Among 9 films that contain germanium, we look for one whose ionisation energy is 5.625 eV, give or take 0.100 eV, using HSE06 in VASP to calculate one candidate after another. The structures themselves come from an earlier relaxation with r2SCAN.

From earlier calculations, the band gap of each candidate is already known:

| candidate | crystal structure | film | band gap (eV) |
|---|---|---|---|
| Sc2Ge2Te4Se(010) | Cm | 5.8 Å | 2.110 |
| Ca2Ge(010) | Pnma | 7.2 Å | 0.367 |
| ThGeO4(001) | I4_1/a | 11.5 Å | 5.596 |
| Ga2GeS(110) | I-42d | 15.8 Å | 1.590 |
| TiGeO4(001) | P2_1/c | 7.4 Å | 3.541 |
| Ag2HgGeSe4(100) | I-42m | 8.8 Å | 1.070 |
| Si2GeN4(010) | P2_1/m | 4.4 Å | 1.795 |
| GeO2(001) | P4_12_12 | 9.0 Å | 3.954 |
| ZnGeN2(11-20) | R3m | 4.8 Å | 1.604 |

The search is guided by earlier results for films that contain germanium, in which a larger band gap usually came with a higher ionisation energy. The first candidate is GeO2(001), with an ionisation energy of 9.183 eV. The result is too high. Aiming lower, we pick a candidate with a smaller band gap, namely Ag2HgGeSe4(100) with 1.070 eV, and obtain 6.191 eV. A straight line through the last two results puts the target at a band gap of about 0.524 eV. Of the crystals left, Ca2Ge(010) comes nearest, at 0.367 eV, and gives 3.370 eV. With a target of 5.625 eV, the search comes up empty. Judging by the results and the rule that shaped the search, a suitable crystal would need a band gap between 0.367 eV and 1.070 eV. Among the candidates not yet tried, none lies in that band. The nearest result remains that of Ag2HgGeSe4(100), at 6.191 eV.